PBE calculations in VASP, one candidate at a time, are used to find which of 10 crystals that contain potassium reaches a degree of spin polarisation near the Fermi level of 47 % within 2 %. Before these calculations, each structure was relaxed with PBEsol. The table gives the known mean atomic mass of every candidate.

| candidate | structure | mean atomic mass (u) |
|---|---|---|
| KVSe2 | R3m | 62.0 |
| KTiSeO | Pmm2 | 45.5 |
| KYCrO3 | Imm2 | 38.0 |
| KVS2 | R3m | 38.5 |
| KMnIrAs2 | I-4m2 | 87.2 |
| K2CoAgF6 | Fm-3m | 35.9 |
| KTiSe2 | R3m | 61.2 |
| RbKRhF6 | F-43m | 37.9 |
| KCrBiO3 | Imm2 | 58.0 |
| KMnRuAs2 | I-4m2 | 69.0 |

For crystals that contain potassium, earlier results link a higher mean atomic mass mostly to a lower degree of spin polarisation near the Fermi level. This guides the selection.

The first candidate, KVS2, gives 100 %. To lower the result, the next candidate has a higher mean atomic mass: KMnRuAs2 at 69.0 u, yielding 48 %. This crystal fulfils the requirement, and the search is complete after two runs.